Which share of Bi replaced by Sb gives Bi2TeSe2 (single layer) the wanted ionisation energy

The goal is the share of Bi replaced by Sb at which Bi2TeSe2 (single layer) has an ionisation energy of 5.72 eV, to within 0.02 eV. Runs use PBE in Quantum ESPRESSO. Runs are restricted to 0, 33.3, 50, 83.3 and 100 %, and no other settings can be requested.

We start at 83.3 % and obtain 5.58 eV.

Too low, but one run alone gives no direction. A second run at 100 % gives 5.55 eV.

From a linear estimate the target lies at about 5 %. Running at the nearest setting, 0 %, yields 5.97 eV.

The last two runs, joined by a straight line, point to about 60 %. The closest setting we can use is 50 %, giving 5.67 eV.

The runs at 0 % and 50 % lie on either side of the target. A run at 33.3 % in between gives 5.72 eV.

With 5.72 eV at 33.3 %, the target of 5.72 eV is reached after five runs.